Among 10 crystals of three elements, one with a maximum zone-centre phonon frequency without LO shift of 187.6 cm⁻¹, within 20.0 cm⁻¹, is sought. Each candidate gets a separate PET-OMat-S calculation in UPET.

Earlier calculations provide these mean nearest-neighbour distances for the candidates:

| candidate | mean nearest-neighbour distance (Å) |
|---|---|
| LuYFe4 (F-43m) | 2.68 |
| GeSnC3 (Cm) | 1.82 |
| GaIn2Sb3 (I-4m2) | 2.79 |
| VMnN (I4_1md) | 1.94 |
| InCu9Sn2 (P-6m2) | 2.58 |
| NbAl10W (P312) | 2.77 |
| ZrTiN (Pmn2_1) | 2.16 |
| Ta2W2Mo3 (C2/m) | 2.75 |
| CrCuTe2 (P4/mmm) | 2.80 |
| YIn2N3 (C2/c) | 2.34 |

Earlier results for crystals of three elements show that a larger mean nearest-neighbour distance mostly goes with a lower maximum zone-centre phonon frequency without LO shift. This guides the choice.

The first run, on VMnN, yields 643.8 cm⁻¹.

Since the result lies above the target, InCu9Sn2 comes next, with a larger mean nearest-neighbour distance of 2.58 Å. Its value is 227.5 cm⁻¹.

By a linear estimate from the last two results, the target lies near a mean nearest-neighbour distance of 2.64 Å. The closest candidate left is LuYFe4 (2.68 Å), which yields 250.4 cm⁻¹.

For LuYFe4, the result moved away from the target. The mean nearest-neighbour distance is only a rough guide, and another candidate comes next. Since the result lies above the target, NbAl10W comes next, with a larger mean nearest-neighbour distance of 2.77 Å. Its value is 372.1 cm⁻¹.

The result for NbAl10W moved away from the target, against the rule of thumb, so the mean nearest-neighbour distance is not all that counts. The search goes on. Since the result lies above the target, CrCuTe2 comes next, with a larger mean nearest-neighbour distance of 2.80 Å. Its value is 169.3 cm⁻¹.

This crystal is the one sought, and the search ends.